**Candidates for a given minimum optical phonon frequency from elemental crystals**

Among 11 elemental crystals, which one has a minimum optical phonon frequency of 50 cm⁻¹? The tolerance is 4 cm⁻¹. Candidates are calculated one after another with LDA in CP2K 2026.2. Earlier calculations give the mean nearest-neighbour distance for every candidate. The following table lists them.

| candidate | mean nearest-neighbour distance (Å) |
|---|---|
| Si (Cmcm) | 2.3199 |
| Si (R-3) | 2.3407 |
| Sn (P6_3/mmc) | 2.7725 |
| Si (P6_3/mmc) | 2.3289 |
| Cu (hcp) | 2.4953 |
| Si (Ia-3) | 2.3200 |
| Ti (hcp) | 2.8143 |
| Te (P3_221) | 2.9286 |
| Se (P3_121) | 2.4597 |
| Ge (Ia-3) | 2.4114 |
| Bi (I4_1/amd) | 3.2089 |

Earlier results for elemental crystals show that those with a larger mean nearest-neighbour distance mostly have a lower minimum optical phonon frequency. This trend guides the choice of candidates. The calculation for Se comes first. It yields 137 cm⁻¹. This is too high. A crystal with a larger mean nearest-neighbour distance is next: Te, with 2.9286 Å. It gives 80 cm⁻¹. A straight line through the last two results puts the target at a mean nearest-neighbour distance of about 3.1754 Å. Of the crystals left, Bi comes nearest with 3.2089 Å, and it gives 43 cm⁻¹. The search does not find the wanted crystal. Its mean nearest-neighbour distance is expected between 2.9286 Å and 3.2089 Å, according to the results and the guiding rule. No untried candidate has a mean nearest-neighbour distance in that interval. The best result so far belongs to Bi, with 43 cm⁻¹. This conclusion rests on three runs in total.